The task was to identify which of 10 crystals of space group Pnma that contain germanium has a formation energy of -0.690 eV/atom within 0.070 eV/atom. The formation energy was computed successively for individual candidates with PBE+U in VASP. The following table gives the known mean atomic mass of each candidate.

```
candidate,mean atomic mass (u)
ZnCoGeO4,37.28
GdPt2Ge,155.01
CrCoGeO4,35.37
CaCoGeO4,33.66
ZnFeGeO4,36.84
ZnCrGeO4,36.29
MgMnGeO4,30.84
FeNiGeO4,35.88
EuCoGe,94.51
EuMgGe,82.97
```

Among crystals of space group Pnma that contain germanium, a higher mean atomic mass has mostly been found together with a higher formation energy in earlier results, and the selection of candidates was guided accordingly.

The first candidate, ZnCrGeO4, gives a formation energy of -1.934 eV/atom.

As the result falls short of the target, we turned to a crystal with a higher mean atomic mass, namely EuCoGe (94.51 u), which yields -0.288 eV/atom.

Fitting a straight line to the last two points, the target corresponds to a mean atomic mass near 80.29 u. EuMgGe, at 82.97 u, is the nearest candidate left and yields -0.558 eV/atom.

As the result exceeds the target, we turned to a crystal with a lower mean atomic mass, namely ZnCoGeO4 (37.28 u), which yields -1.767 eV/atom.

The search concluded without a match. On the basis of the results obtained and the rule that guided the selection, the desired crystal should have a mean atomic mass between 37.28 u and 82.97 u, but none of the untried candidates falls within this interval. The closest result was that of EuMgGe, at -0.558 eV/atom.